Search among crystals with the fluorite structure that contain silicon for a target formation energy

Which of 8 crystals with the fluorite structure that contain silicon has a formation energy of -0.2149 eV/atom, within 0.0300 eV/atom? To answer this, PBE calculations in Quantum ESPRESSO 7.5 were run for one candidate at a time. The volume per atom of each candidate was known from earlier calculations and is listed below.

```
candidate  volume per atom (Å³)
CoSi2                     12.81
RuSi2                     15.23
SiGe2                     20.04
CrSi2                     15.28
WSi2                      17.00
NiSi2                     13.46
TiSi2                     17.53
SiO2                       8.03
```

The search drew on earlier results for crystals with the fluorite structure that contain silicon, in which a larger volume per atom mostly coincided with a higher formation energy.

The first calculation, for CoSi2, returned -0.4483 eV/atom. Below target, so the search moved to a larger volume per atom: NiSi2 (13.46 Å³) gave -0.3367 eV/atom. Since the value fell short of the target, RuSi2 was chosen for its larger volume per atom of 15.23 Å³. Its result was -0.2339 eV/atom. With this result inside the tolerance, the crystal was identified and no further candidates were examined. The search used three runs.